## Finding a wanted work function among films with (100) faces that contain silicon

This section looks for a work function of 4.344 eV among 14 films with (100) faces that contain silicon, with a tolerance of 0.040 eV. Calculations use PBEsol in Quantum ESPRESSO 7.5 and are done one by one.

For each candidate, the mean nearest-neighbour distance from earlier calculations is shown in the table.

```
candidate,crystal structure,film,mean nearest-neighbour distance (Å)
TiTaCo2Si2(100),Pmn2_1,7.3 Å,2.328
HfSiS(100),P4/nmm,8.8 Å,2.543
MnCoSi(100),Pnma,8.4 Å,2.283
NiRuSi4(100),C2/m,18.6 Å,2.320
SrAuSi3(100),I4mm,4.4 Å,2.642
CoRuSiGe(100),P2_1,13.9 Å,2.356
NiIrSi2(100),Pmn2_1,6.9 Å,2.289
YRu2Si2(100),I4/mmm,8.3 Å,2.486
PdSi(100),Pnma,11.1 Å,2.409
Sr2Ca3Si5(100),–,"11 Å, Sr at the surface",2.725
Hf2GaSi(100),Pmn2_1,7.4 Å,2.585
TiWSi2(100),Pmn2_1,7.9 Å,2.435
Cu3Si(100),I4/mmm,3.6 Å,2.417
TiSi2(100),Fddd,3.6 Å,2.447
```

Earlier data on films with (100) faces that contain silicon show a trend. A larger mean nearest-neighbour distance mostly comes with a smaller work function.

We start with Cu3Si(100), which gives 4.426 eV. To bring the value down, a crystal with a larger mean nearest-neighbour distance is chosen. This is TiWSi2(100) (2.435 Å), which gives 4.362 eV. This meets the target of 4.344 eV. The search ends here.